Among 14 crystals that contain mercury, we look for one with a formation energy of -0.79 eV/atom, within 0.05 eV/atom. The formation energy is calculated with r2SCAN+rVV10 using VASP 6.6.1, for one candidate after another.

Each candidate's mean atomic mass is known in advance. The values are as follows.

| candidate | mean atomic mass (u) |
|---|---|
| MgHgS2 (R3m) | 72 |
| HgCl (CsCl type) | 118 |
| CrHg2O4 (C2/c) | 74 |
| LiHgAs (half-Heusler) | 94 |
| Hg2MoO4 (C2/c) | 80 |
| HgTe (rock salt) | 164 |
| HgPbSe2 (P-4m2) | 141 |
| CdHgI4 (P-4m2) | 137 |
| Hg2WO4 (C2/c) | 93 |
| CdHgBr4 (P-4m2) | 105 |
| Hg4SnTeS4 (R3m) | 118 |
| HgPbSe2 (P-6m2) | 141 |
| Hg2Sn (antifluorite) | 173 |
| HgSnTeSe (P-6m2) | 131 |

The choice is guided by earlier results for crystals that contain mercury. In these, a higher mean atomic mass mostly comes with a higher formation energy. We begin with LiHgAs. Its formation energy comes out as -0.37 eV/atom. Too high. MgHgS2, with a lower mean atomic mass of 72 u, comes next. It yields -0.80 eV/atom. That is close enough to -0.79 eV/atom, and the search ends with this crystal.